Target: a mean nearest-neighbour distance of 2.017 Å (tolerance 0.001 Å) for HfO2 (rutile), to be reached by adjusting the thickness of a film with (001) faces. Method PBE, code VASP. Only the settings 4.9, 8.1, 11.3 and 14.6 Å are available for runs.

At 8.1 Å, the result is 2.003 Å.

The value is too low, and a single point gives no direction. A second run at 11.3 Å gives 2.017 Å.

That meets the target of 2.017 Å. Search complete.